Among 15 bismuth-doped crystals, which one reaches a change in volume per atom of 2.790 %, within 0.200 %? Calculations with PBE in VASP 6.6.1 go through them one at a time.

Earlier calculations already give the distance to the site's neighbours of each candidate:

<table>
<tr><th>candidate</th><th>crystal structure</th><th>defect</th><th>mean distance to neighbours (Å)</th></tr>
<tr><td>Mg2SiGeO6</td><td>R3</td><td>Bi-doped, cell of 40 atoms</td><td>2.2090</td></tr>
<tr><td>RbAu3Se2</td><td>P-3m1</td><td>Bi-doped, cell of 36 atoms</td><td>2.7369</td></tr>
<tr><td>Mn2Cd3Te5</td><td>R3m</td><td>Bi-doped, cell of 30 atoms</td><td>2.7961</td></tr>
<tr><td>ZnHgTeSe</td><td>Pmm2</td><td>Bi-doped, cell of 32 atoms</td><td>2.7846</td></tr>
<tr><td>TiSnS4</td><td>Imma</td><td>Bi-doped, cell of 36 atoms</td><td>2.7796</td></tr>
<tr><td>PtRhO4</td><td>Cmmm</td><td>Bi-doped, cell of 24 atoms</td><td>2.1472</td></tr>
<tr><td>SiGe</td><td>R3m</td><td>Bi-doped, cell of 42 atoms</td><td>2.7050</td></tr>
<tr><td>Mg8SiGe3</td><td>Pm-3m</td><td>Bi-doped, cell of 24 atoms</td><td>2.9092</td></tr>
<tr><td>ZnS</td><td>wurtzite</td><td>Bi-doped, cell of 36 atoms</td><td>2.6377</td></tr>
<tr><td>CaMgF4</td><td>P4/mmm</td><td>Bi-doped, cell of 24 atoms</td><td>2.4921</td></tr>
<tr><td>TiGeO4</td><td>Pnc2</td><td>Bi-doped, cell of 24 atoms</td><td>2.2068</td></tr>
<tr><td>La2SnS5</td><td>Pbam</td><td>Bi-doped, cell of 32 atoms</td><td>2.7819</td></tr>
<tr><td>V6SnSb</td><td>Pm-3</td><td>Bi-doped, cell of 32 atoms</td><td>2.8116</td></tr>
<tr><td>Zr2TiN3</td><td>I4/mmm</td><td>Bi-doped, cell of 30 atoms</td><td>2.3864</td></tr>
<tr><td>K2CdSiSe4</td><td>I-4</td><td>Bi-doped, cell of 32 atoms</td><td>2.9384</td></tr>
</table>

Previous results for bismuth-doped crystals point to a simple pattern. Where the distance to the site's neighbours is larger, the change in volume per atom is mostly smaller, and the search follows that. First up is Bi-doped TiGeO4, which gives 5.652 %. Too high, so the next pick has a larger distance to the site's neighbours. That is Bi-doped ZnS, at 2.6377 Å, and it comes out at 2.850 %. This crystal meets the target, so the search is done.